Using the chgnet package with CHGNet 0.3.0+D3(BJ), we calculate the energy above the bulk of 10 sheets that contain tungsten one at a time until one comes within 0.01 J/m² of 0.63 J/m². Earlier calculations give the layer spacing of each candidate, as listed below.

```
candidate,form,layer spacing (Å)
W2Se3S,2 layers,6.3523
WMoS4,2 layers,6.1131
W2SeS3,2 layers,6.3001
WSeS,2 layers,6.2236
ZnWO4,2 layers,6.1012
WMo2S6,2 layers,6.0769
WMoSe4,2 layers,6.4109
WTeSe,2 layers,6.6965
WSe2,3 layers,6.4445
W2TeS3,2 layers,6.4594
```

The choice is guided by earlier results for sheets that contain tungsten: those whose layer spacing is larger mostly have an energy above the bulk that is higher.

The search opens with W2SeS3, and its energy above the bulk is 0.51 J/m².

That is too low, so we turn to a crystal with a larger layer spacing: WTeSe, whose layer spacing is 6.6965 Å. It gives 0.63 J/m².

This crystal fits the target of 0.63 J/m², which ends the search.